Which pressure gives ScAl3N4 (Pm-3m) a mean nearest-neighbour distance of 2.0742 Å within 0.0020 Å? Calculations with r2SCAN in the unnamed plane-wave code answer this. Calculations are available only at 0, 4, 8 and 12 GPa.

Starting from 0 GPa gives 2.0947 Å. Because pressure usually brings the atoms closer together, a value that is too high points to 4 GPa as the next setting. That run gives 2.0839 Å. A linear estimate from the last two points gives about 7.6 GPa. The closest setting available, 8 GPa, gives 2.0737 Å. This is within the tolerance, so the search ends after three runs.